**Exercise: screening crystals of space group Im-3m that contain germanium for a chosen density**

Using PBE in VASP, I calculate the density of 11 crystals of space group Im-3m that contain germanium one by one until one comes to 6.19 g/cm³, within 0.30 g/cm³.

Below is the mean atomic mass of all candidates, known before the search.

| candidate | mean atomic mass (u) |
|---|---|
| GeS3 | 42 |
| BeGe6F3 | 50 |
| WGe4 | 95 |
| Sc3Ge5 | 62 |
| GeP4 | 39 |
| W4Ge | 162 |
| Zr7Ge | 89 |
| HfGe4 | 94 |
| PdGe4 | 79 |
| OsGe3 | 102 |
| Si4Ge | 37 |

I choose the candidates using a trend from earlier results: among crystals of space group Im-3m that contain germanium, the density is mostly higher where the mean atomic mass is higher.

I start with WGe4. The calculation gives 7.56 g/cm³.

This is too high, so I take a crystal with a lower mean atomic mass next: PdGe4, whose mean atomic mass is 79 u. It gives 6.20 g/cm³.

That fits 6.19 g/cm³ within the tolerance, and the search ends after two runs.